## Screening of crystals that contain fluorine for a target value of band gap

For 15 crystals that contain fluorine, the task is to find one whose band gap equals 5.7 eV within 0.3 eV, by calculating the band gap of single candidates in the unnamed code with LDA.

The mean atomic mass is known for all candidates, as shown in the table.

```
candidate         structure  mean atomic mass (u)
MgF2                   Pa-3                  20.8
KCdF3      cubic perovskite                  41.7
PbF2                   Pnma                  81.7
MgF2                 rutile                  20.8
RbCaF3     cubic perovskite                  36.5
YOF                    R-3m                  41.3
TiOF2              P4_2/mmc                  25.5
ScF3                  Pm-3m                  25.5
NiF2                 rutile                  32.2
CaF2                   Pnma                  26.0
LiF               CsCl type                  13.0
BaF2                   Pnma                  58.4
KF                rock salt                  29.0
Hg3S2F2               I2_13                 100.6
LiF               rock salt                  13.0
```

Among crystals that contain fluorine, a higher mean atomic mass has mostly been found together with a smaller band gap in earlier results, and the search is guided accordingly. The search begins with KCdF3, giving 2.8 eV. To bring the value up, the next pick had a lower mean atomic mass. It was LiF (CsCl type), whose mean atomic mass was 13.0 u, and the result was 8.3 eV. A linear estimate from the last two points places the target near a mean atomic mass of 26.6 u. The closest remaining candidate is CaF2, at 26.0 u, which yielded 8.0 eV. As the last result is too high, YOF, with a higher mean atomic mass (41.3 u), was calculated next and gave 5.0 eV. Joining the last two results by a straight line, the target corresponds to a mean atomic mass of approximately 37.7 u. The calculation for RbCaF3, the nearest remaining candidate at 36.5 u, gave 6.6 eV. The search was ended without a match. On the basis of the results so far and the rule that guided the search, the wanted crystal is expected to have a mean atomic mass between 36.5 u and 41.3 u, but none of the untried candidates falls in that range. The closest result was obtained for YOF, at 5.0 eV.